Which of 9 crystals that contain scandium has a volume per atom of 17.4 Å³, within 0.6 Å³? The volume per atom is calculated for one candidate at a time, with PET-OMAD-S in UPET.

For every candidate, the mean atomic mass is known in advance and given below.

```
candidate            mean atomic mass (u)
Sc2Ta2Al3GaSi4 (C2)                  59.6
ScTlSe2 (R-3m)                      101.8
ScGe (Cmcm)                          58.8
Sc3AlO6 (Cm)                         25.8
Sc3AlPb (Pm-3m)                      73.8
ScF3 (Fm-3m)                         25.5
Sc2Ga3InN6 (Pm)                      41.5
ScInN2 (P4/nmm)                      46.9
Sc2GaIn3N6 (P4mm)                    49.0
```

For crystals that contain scandium, earlier results suggest that the mean atomic mass and the volume per atom tend to rise together. Candidates with a higher mean atomic mass are therefore expected to have a larger volume per atom.

Calculating Sc3AlPb first gives a volume per atom of 25.9 Å³.

The result lies above the target. The next candidate therefore has a lower mean atomic mass: Sc2Ga3InN6, at 41.5 u, which gives 10.6 Å³.

A linear estimate based on the last two results points to a mean atomic mass of about 55.9 u, and ScGe, the nearest remaining candidate at 58.8 u, yields 18.5 Å³.

To bring the value down, the search moves to a lower mean atomic mass. With 49.0 u, Sc2GaIn3N6 is chosen, and it gives 11.7 Å³.

The search ends here without a match. From the results so far and the rule that guided the search, the wanted crystal should have a mean atomic mass between 49.0 u and 58.8 u, but none of the untried candidates falls in that range. The closest result came from ScGe, at 18.5 Å³.